Finding the biaxial strain in the (0001) plane that gives Si7Ge (R3) a chosen mean nearest-neighbour distance

We want to know at which biaxial strain in the (0001) plane the mean nearest-neighbour distance of Si7Ge (R3) comes to 2.361 Å, allowing a deviation of 0.001 Å. Calculations with PET-OMat-S in UPET 0.3.1 give the answer. The set of allowed settings is limited to 0, +0.8, +1.6 and +2.4 %.

The first run, at 0 %, gives 2.357 Å.
At this point the value is too low. It is known that stretching a crystal usually moves its atoms apart, so the search moves to +1.6 %. The result there is 2.364 Å.
A straight line through the last two runs reaches the target at about +0.91 %. The nearest available setting is +0.8 %, which gives 2.361 Å.
This is within the tolerance, so the search ends after three runs.